Which of 12 crystals of space group R-3m has a shear modulus of 86.20 GPa, within 6.00 GPa? We calculate shear modulus for one candidate at a time, at the PET-MAD-S 1.6 level with UPET 0.3.1. As a starting point, the table below gives the mean nearest-neighbour distance of each candidate from earlier calculations.

```
candidate,mean nearest-neighbour distance (Å)
Hf5C2N3,2.272
Sc4Te2Se,2.843
Nb2SiC,2.322
Cs3RbI2Br2,3.685
TiVSi2,2.455
ZrHf3N4,2.258
ScHfN2,2.250
Hf3Si3N8,1.883
Y2CF,2.498
Lu2Y,3.421
Ba4CdHgSn2,3.642
YInN2,2.374
```

Within crystals of space group R-3m, previous results link a larger mean nearest-neighbour distance mostly to a lower shear modulus. The next candidate is chosen with this in mind.

The first candidate, ZrHf3N4, gives a shear modulus of 130.48 GPa.

Since the value is too high, Sc4Te2Se is tried next, having a larger mean nearest-neighbour distance of 2.843 Å. It yields 30.07 GPa.

Linear estimation from the latest pair suggests a mean nearest-neighbour distance near 2.516 Å, so Y2CF (2.498 Å) is next, yielding 62.73 GPa.

A smaller mean nearest-neighbour distance is needed, and Hf5C2N3 (2.272 Å) is calculated next, returning 154.34 GPa.

The linear estimate for mean nearest-neighbour distance is about 2.440 Å. Of the remaining candidates, TiVSi2 (2.455 Å) is nearest and returns 60.22 GPa.

From a straight line through the two latest points, the target lies near a mean nearest-neighbour distance of 2.404 Å. We calculate YInN2, at 2.374 Å, and obtain 84.66 GPa.

With this, the crystal sought is found after six runs.